**Searching crystals of space group P4/mmm for a specified density**

This search looks for a crystal with a density of 6.3 g/cm³, within 0.2 g/cm³, among 13 crystals of space group P4/mmm. Each candidate is calculated separately with r2SCAN as implemented in the unnamed code. The mean atomic mass of each candidate is already known and is listed below.

```json
[
  {"candidate": "ZrNbO4", "mean atomic mass (u)": 41.4},
  {"candidate": "K2NiCl4", "mean atomic mass (u)": 39.8},
  {"candidate": "HfNbGe2", "mean atomic mass (u)": 104.2},
  {"candidate": "AgRu3", "mean atomic mass (u)": 102.8},
  {"candidate": "NiPt3Si4Ge4", "mean atomic mass (u)": 87.2},
  {"candidate": "Fe4Co3Pt", "mean atomic mass (u)": 74.4},
  {"candidate": "Hf3TiO8", "mean atomic mass (u)": 59.3},
  {"candidate": "HfTiPC", "mean atomic mass (u)": 67.3},
  {"candidate": "Ba2GaSbO6", "mean atomic mass (u)": 56.2},
  {"candidate": "AlIn", "mean atomic mass (u)": 70.9},
  {"candidate": "Mg3ZnO4", "mean atomic mass (u)": 25.3},
  {"candidate": "Ba2NbFeO6", "mean atomic mass (u)": 51.9},
  {"candidate": "Zn2CdCu", "mean atomic mass (u)": 76.7}
]
```

Earlier results for crystals of space group P4/mmm show that those with a higher mean atomic mass mostly have a higher density. This guides the choice of candidates.

1. The first calculation, for HfNbGe2, gives 9.2 g/cm³.
2. This is above the target, so a crystal with a lower mean atomic mass is taken next: Zn2CdCu, with a mean atomic mass of 76.7 u. It gives 8.5 g/cm³.
3. As the result lies above the target, Ba2GaSbO6 is chosen next for its lower mean atomic mass of 56.2 u. It yields 7.0 g/cm³.
4. A straight line through the last two results places the target at a mean atomic mass of about 46.6 u. Of the remaining candidates, ZrNbO4 comes closest, at 41.4 u, and gives 6.5 g/cm³.

This meets the target within the tolerance, and the crystal sought is thus identified.